Here we search for the strain along [0001] under uniaxial stress that brings the volume per atom of AlBN2 (P3m1) to 8.464 Å³, to within 0.010 Å³. Each trial is a calculation with PBE in SIESTA. Only -1.2, 0, +1.2 and +2.4 % are available as settings for the runs, and any answer must be chosen from among them.

The first run is made at +2.4 % and gives a value of 8.534 Å³. Because the current value is too high, we need to push it the other way. Here a basic physical fact helps: stretching a crystal usually gives it more volume. Following it, we choose +1.2 % and obtain 8.464 Å³. That result is close enough to the target, 8.464 Å³, and the search ends after two runs.